Target for this search: a transverse speed of sound of 2.204 km/s, within 0.100 km/s, among 12 crystals of four elements. The candidates are calculated one by one with PET-OMAD-S in UPET 0.3.1. For each candidate, the mean nearest-neighbour distance is available from earlier work and is summarised here.

```
candidate    structure  mean nearest-neighbour distance (Å)
Hf3Ti2WN6         C2/m                               2.1627
In4B2Sb3P3        P3m1                               2.3841
Hf2Be2AlSb       P-6m2                               2.4757
B3SbAsP           Imm2                               2.0612
Al2Ga5As4P3        R3m                               2.3952
InCu3Rh2O6        C2/m                               1.8856
In3SbAsP          P3m1                               2.6251
Zn2Cd2TeSe3        R3m                               2.5129
Al2GaSb2As        P3m1                               2.5544
MgTiAl2N4        P-6m2                               1.9342
Sc2BiSbS4           C2                               2.5693
GaCu2BTe4          I-4                               2.4031
```

Earlier results for crystals of four elements show that those with a larger mean nearest-neighbour distance mostly have a lower transverse speed of sound. This trend guides the choice of candidates here. For MgTiAl2N4, the first candidate, the calculation gave 4.995 km/s. The value lies above the target. The next calculation was for In3SbAsP, which has a larger mean nearest-neighbour distance (2.6251 Å), and the result was 2.043 km/s. The straight line through the two latest results met the target at a mean nearest-neighbour distance of about 2.5874 Å, and Sc2BiSbS4, at 2.5693 Å, was the nearest candidate left. It gave 1.915 km/s. The result for Sc2BiSbS4 moved away from the target, contrary to the rule of thumb. The mean nearest-neighbour distance is evidently not the sole factor. The search continues. As the value is too low, the search moved to a smaller mean nearest-neighbour distance, choosing Zn2Cd2TeSe3 (2.5129 Å). The calculation gave 1.830 km/s. Against expectation, Zn2Cd2TeSe3 gave a result further from the target. The mean nearest-neighbour distance does not account for everything, and the search goes on. As the value is too low, the search moved to a smaller mean nearest-neighbour distance, choosing GaCu2BTe4 (2.4031 Å). The calculation gave 2.191 km/s. This identifies the crystal in question, and no further candidates were examined.